The question: at which pressure does the mean nearest-neighbour distance of Zn3Ge3P4F4 (Imm2) reach 2.1477 Å, within 0.0060 Å? Calculations with PBE in GPAW answer it. Only the settings 0, 1.5, 3 and 6 GPa are open to us.

The starting point is 0 GPa. There the value is 2.1263 Å. The search starts at the edge of the range of settings. That first value is already too low. So every remaining candidate lies on one side. Next comes 1.5 GPa. The result is 2.1296 Å. We moved in the right direction, but too little. The next setting, 3 GPa, goes further. The result is 2.1441 Å. This meets the target within the tolerance. The search took three runs.